The question here is which share of Os replaced by Ru brings the maximum zone-centre vibration frequency of Al2Os (I4/mmm) to 447 cm⁻¹, with a tolerance of 1 cm⁻¹. The runs were done with PET-OMAD-S in UPET 0.3.1. Runs are possible only at the following settings: 0, 25, 50, 75 and 100 %.

Starting at 75 %, we get 434 cm⁻¹.

Too low so far, and with one point the direction is unknown. The run at 50 % gives 437 cm⁻¹.

That moved toward the target but not far enough. The next run, at 25 %, gives 443 cm⁻¹.

A linear estimate from the last two runs puts the target near 8 %. We run at 0 %, the closest setting available, and get 447 cm⁻¹.

This meets the target of 447 cm⁻¹ within the tolerance, so no further runs are needed. In total the search took four runs.